# A search among crystals that contain gallium for a given band gap

Which of 15 crystals that contain gallium has a band gap of 3.378 eV, within 0.100 eV? The band gap is calculated for one candidate at a time, with revPBE in PySCF. Relaxation of the structures was done earlier, with PBEsol.

The following table lists the candidates with their mean atomic mass, known beforehand.

| candidate | structure | mean atomic mass (u) |
|---|---|---|
| AlGaIn2Sb4 | P-4m2 | 101.67 |
| Al2GaAs3 | P3m1 | 58.08 |
| AlGaO3 | Cm | 28.94 |
| AlGa5N6 | P3m1 | 38.30 |
| AlGa2P3 | P3m1 | 43.23 |
| HfGaCo | P-62m | 102.38 |
| Al2GaBi3 | P3m1 | 125.10 |
| Al2GaP3 | P3m1 | 36.10 |
| GaW3N | Pm-3m | 127.05 |
| Al2GaSb3 | P3m1 | 81.49 |
| Hf3ZnGa3Co2 | P-6 | 103.10 |
| GaAl3N4 | P3m1 | 25.84 |
| Ga2O3 | Cmc2_1 | 37.49 |
| Al3Ga3AsP5 | P3m1 | 43.33 |
| Al2GaNi2 | P3m1 | 48.21 |

For crystals that contain gallium, earlier results link the mean atomic mass and the band gap. A higher mean atomic mass mostly means a smaller band gap. The choice of candidates follows this rule.

The first candidate is Al3Ga3AsP5. Its band gap comes out at 1.389 eV. Since the value is too low, we move to a lower mean atomic mass. The candidate is AlGaO3 (28.94 u), which gives 3.252 eV. A straight line through the last two results puts the target at a mean atomic mass of about 27.97 u. Of the candidates left, GaAl3N4 comes nearest, with 25.84 u. It gives 3.447 eV. This crystal meets the target. The search took three runs.